The density of Zr2HfTiSi4 (Pm) should reach 6.522 g/cm³, within 0.020 g/cm³. The biaxial strain in the (100) plane needed for this is found by PBEsol calculations in VASP. Only the settings 0, +0.8, +1.6 and +2.4 % are accessible to the calculations.

The first run, at 0 %, gives 6.556 g/cm³. The current value is too high, and stretching a crystal usually lowers its density. The search therefore moves to +0.8 %, which yields 6.479 g/cm³. No available setting reaches the target of 6.522 g/cm³ within tolerance. The results for the neighbouring settings 0 % and +0.8 % bracket it, but neither is close enough. The closest is 0 %, with 6.556 g/cm³, and a straight line between the two results reaches the target at about +0.35 %.